**A search among crystals that contain lithium for a chosen volume per atom**

Using LDA in Quantum ESPRESSO, we calculate the volume per atom of 11 crystals that contain lithium one by one until a value of 10.88 Å³, within 0.60 Å³, is found. The mean atomic mass of each candidate is already known and is listed in the table below.

| candidate | structure | mean atomic mass (u) |
|---|---|---|
| LiCu2Ge | Heusler | 52 |
| Na3LiS4 | P-3m1 | 26 |
| LiBeAs | P4/nmm | 30 |
| LiGaSi | half-Heusler | 35 |
| LiAgO | P6_3/mmc | 44 |
| Li2InAg | F-43m | 59 |
| KLi4NbO5 | P-1 | 22 |
| LiLaCdSb2 | Pmmm | 100 |
| Li2O | Pn-3m | 10 |
| LiAu | NiAs type | 102 |
| RbLiSe | P4/nmm | 57 |

The search is guided by a trend seen in earlier results for crystals that contain lithium, namely that those with a higher mean atomic mass mostly also have a larger volume per atom.

The first candidate is LiCu2Ge. Its volume per atom is 11.70 Å³.

We are above the target, so a crystal with a lower mean atomic mass comes next. For LiGaSi, with 35 u, the value is 16.02 Å³.

With LiGaSi the value moves away from the target, which shows that the mean atomic mass is not the only factor. We carry on with the search. Since the value is too high, we choose Li2O, which has a lower mean atomic mass of 10 u. The calculation yields 11.28 Å³.

With this value inside the tolerance, the search is complete after three runs, and this crystal is the one sought.